**Which of the crystals of space group P4/mmm has the wanted density?**

This example searches among 15 crystals of space group P4/mmm. The goal is a density of 17.25 g/cm³, within 0.30 g/cm³. Each run calculates one candidate with PBE in VASP. The table lists the known mean atomic mass of each candidate.

| candidate | mean atomic mass (u) |
|---|---|
| GeSn3P | 91.95 |
| Mo2Se2S | 76.38 |
| ZrO | 53.61 |
| Ge3SbSe | 83.72 |
| Ge2Sn | 87.99 |
| Sc3Ge | 51.87 |
| Ca3Ti | 42.03 |
| Sn3Br | 109.01 |
| AlInAsP3 | 51.61 |
| TiPt5 | 170.54 |
| PtWSe4 | 115.80 |
| HfSnSe4 | 102.18 |
| SrTlB6 | 44.61 |
| La3Y2F | 102.26 |
| NaTiPt2 | 115.25 |

For crystals of space group P4/mmm, earlier results link the two properties: a higher mean atomic mass mostly comes with a higher density. This tells us which candidate to try.

For Sc3Ge, the first candidate, we get 4.18 g/cm³. Too low. We move to a higher mean atomic mass and choose TiPt5 (170.54 u). This gives 17.23 g/cm³. The search ends here, since this crystal is the one we looked for.